### Finding the share of Si replaced by Ge that gives Si (diamond) a chosen Poisson's ratio

At which share of Si replaced by Ge does the Poisson's ratio of Si (diamond) come to 0.2763, within 0.0030? Calculations with Tersoff in LAMMPS give the answer. Results can be looked up for the settings 0, 12.5, 50 and 75 %, but not for any intermediate setting.

The first run, at 75 %, gives 0.2131. The first run was made at an extreme setting, and the result was below the target. Only one side of the range is left to try. With 50 % the value is 0.2295. The last step went the right way but not far enough, so the next run is at 12.5 %, further on. It gives 0.2643. We are closer but not yet there, so the next run goes further, to 0 %, and gives 0.2753. Since this is within the tolerance, the search is complete.

The table below lists every run described above, in the order in which it was made.

```
share replaced (%),Poisson's ratio
75,0.2131
50,0.2295
12.5,0.2643
0,0.2753
```